A search was made among 8 silicon-doped crystals that contain nitrogen for a maximum gap near the Fermi level of 1.600 eV, within 0.070 eV, with each candidate calculated in turn using r2SCAN+rVV10 in the unnamed plane-wave code.

For each candidate, the distance to the site's neighbours obtained in earlier calculations is listed in the table that follows.

```
candidate   crystal structure                                                                defect  mean distance to neighbours (Å)
GaN               zinc blende                                            Si-doped, cell of 54 atoms                            1.785
PdN2O6                 P2_1/c                                            Si-doped, cell of 36 atoms                            1.581
AlGa2In3N6                 Cm                                            Si-doped, cell of 36 atoms                            1.795
Ga5InN6                  P3m1                                            Si-doped, cell of 36 atoms                            1.786
BN                zinc blende                                            Si-doped, cell of 54 atoms                            1.687
Y2CN2O2              P6_3/mmc                                            Si-doped, cell of 42 atoms                            1.572
InAlN2                   P3m1  Si-doped, +1.5% biaxial strain in the (0001) plane, cell of 36 atoms                            1.790
GaAlN2                   P3m1                                            Si-doped, cell of 48 atoms                            2.204
```

The choice of candidates was guided by earlier results for silicon-doped crystals that contain nitrogen, in which the maximum gap near the Fermi level was mostly smaller where the distance to the site's neighbours was larger.

1. The first calculation, for Si-doped AlGa2In3N6, yielded 1.056 eV.
2. As the value fell short of the target, the next candidate was Si-doped BN, whose distance to the site's neighbours was smaller at 1.687 Å. The result was 4.693 eV.
3. By a linear estimate from the two latest results, the target corresponds to a distance to the site's neighbours of about 1.779 Å. The closest remaining candidate, Si-doped GaN at 1.785 Å, yielded 2.166 eV.
4. A linear estimate based on the last two results gave a distance to the site's neighbours of about 1.807 Å. The candidate Si-doped InAlN2, with 1.790 Å, was closest and resulted in 1.585 eV.

The crystal was therefore the one sought, and the search concluded.